For GaSe (P6_3/mmc), the biaxial strain in the (0001) plane was sought at which the band gap equals 0.57 eV to within 0.05 eV, using VASP 6.6.1 with PBEsol+D3(BJ). These calculations start from structures relaxed with a different method, PBE+D3(BJ). Runs can be carried out at -2.4, -1.2, 0, +1.2 and +2.4 % and at no other settings.

The search was started at 0 %, where a value of 0.71 eV was obtained. The value exceeds the target, and with a single point the direction of change is unknown. A second calculation at +2.4 % gave 0.19 eV.

Joining the last two results by a straight line puts the target at roughly +0.6 %. At +1.2 %, the nearest available setting, the result was 0.44 eV. It was found that 0.57 eV falls between the results for 0 % and +1.2 %, which are neighbouring settings, while neither result is within the tolerance. The search was therefore ended without a match. +1.2 % is the closest, at 0.44 eV. A linear estimate places the target at about +0.6 %.